For CdSnTe2 (P-6m2), the pressure is sought at which the volume per atom equals 28.238 Å³ to within 0.500 Å³. The volume per atom is calculated with rev-vdW-DF2 using VASP 6.6.1. The accessible settings are limited to 0, 2, 4 and 6 GPa, and the answer is therefore confined to these values.

The first run, at 0 GPa, gave 38.699 Å³. It is known that pressure lowers the volume per atom. As the present value is too high, the search moved to 4 GPa, which gave 32.262 Å³. The last two results, joined by a straight line, indicate roughly 6.5 GPa. At 6 GPa, the closest setting, the result was 28.319 Å³. This meets the target of 28.238 Å³: at 6 GPa, the result is 28.319 Å³. The search took three runs.